### Biaxial strain in the (111) plane needed for a chosen strain normal to the plane in SiC (zinc blende)

I want the biaxial strain in the (111) plane at which the strain normal to the plane of SiC (zinc blende) reaches -0.14 %, within 0.02 %. I calculate it with PET-OMat-S in UPET 0.3.1. Runs are possible at -1, -0.5, +0.5 and +1 % only.

I begin with +1 % and get -0.18 %.

I need to correct a value that is too low. Given that a crystal that is stretched in a plane usually gets thinner across it, the setting to try is -0.5 %. It yields 0.12 %.

Bracketed by -0.5 % and +1 %. I try +0.5 %, which lies between, and get -0.09 %.

No setting meets the tolerance. The target lies between the results of +0.5 % and +1 %, but neither is close enough. The closer one is +1 %, with -0.18 %. A straight line between the two results reaches -0.14 % at about +0.78 %.